Which of 13 single layers has an electron affinity of 4.855 eV, within 0.080 eV? The candidates were calculated one at a time with LDA in SIESTA to answer this. The geometries were taken from an earlier relaxation with PBE. Known from earlier work, the band gap of each candidate appears in the table below.

| candidate | band gap (eV) |
|---|---|
| InS | 1.623 |
| Ga6Te2SeS3 | 1.653 |
| ZnSn2O3 | 2.024 |
| WSeS | 1.633 |
| MoSeS | 1.512 |
| WMo2S6 | 1.600 |
| Ga3TeSe2 | 1.506 |
| Bi2Sb2Te5Se | 0.616 |
| Ga3TeSeS | 1.604 |
| Al2Ga4Se3S3 | 2.114 |
| Ga3TeS2 | 1.644 |
| ZnPb2O3 | 2.087 |
| WMoS4 | 1.674 |

Since earlier results for single layers mostly pair a larger band gap with a smaller electron affinity, candidates were chosen with this in mind.

The first candidate is Ga6Te2SeS3, whose electron affinity comes out as 4.112 eV. The value is too low, which points to a crystal with a smaller band gap, and Ga3TeSe2, whose band gap is 1.506 eV, yields 4.163 eV. As the result falls short of the target, Bi2Sb2Te5Se, with a smaller band gap of 0.616 eV, is calculated next and gives 4.810 eV. At 4.810 eV, the result for Bi2Sb2Te5Se meets the target of 4.855 eV, which ends the search after three runs.